# Search among crystals of two elements for a target maximum atomic spin moment

Of 9 crystals of two elements, one was sought with a maximum atomic spin moment of 7.1 μB, within 0.2 μB. The maximum atomic spin moment was calculated candidate by candidate, using PBEsol+U in VASP. Earlier calculations had given the mean nearest-neighbour distance for every candidate. These values are listed below.

| candidate | structure | mean nearest-neighbour distance (Å) |
|---|---|---|
| AmO2 | fluorite | 2.337 |
| GdCu | CsCl type | 2.996 |
| MnS | R-3m | 2.590 |
| MnO2 | P4_2nm | 1.883 |
| MnTe | R-3m | 2.914 |
| FeO | R-3m | 2.123 |
| MnAl | CsCl type | 2.524 |
| MnSe | rock salt | 2.715 |
| ThGd | CsCl type | 3.425 |

For crystals of two elements, earlier results showed mean nearest-neighbour distance and maximum atomic spin moment rising together: where the mean nearest-neighbour distance was larger, the maximum atomic spin moment was mostly larger as well. The candidates were chosen accordingly.

The first crystal calculated was MnAl, with a result of 1.8 μB. Result too low. Moved to a larger mean nearest-neighbour distance with ThGd (3.425 Å): 7.0 μB. The value fell within the tolerance, so the search ended with this crystal.